Volume per atom of CdHg3S4 (R3m) as a function of strain along [1-100] under uniaxial stress

This part of the data set records a search for the strain along [1-100] under uniaxial stress that brings the volume per atom of CdHg3S4 (R3m) to 25.487 Å³, to within 0.007 Å³, using calculations with PBEsol in VASP. The settings available for runs are 0, +0.8, +1.6 and +2.4 %, and each run uses exactly one of them.

Starting at 0 %, the value obtained is 25.346 Å³. The result up to here was too low. Given that stretching a crystal usually gives it more volume, the appropriate next setting was +0.8 %, and it gave 25.394 Å³. Drawing a straight line through the two most recent results puts the target at about +2.35 %. The closest setting that can be used is +2.4 %, which gives 25.488 Å³. The result falls within the tolerance around the target 25.487 Å³, which ended the search after three runs.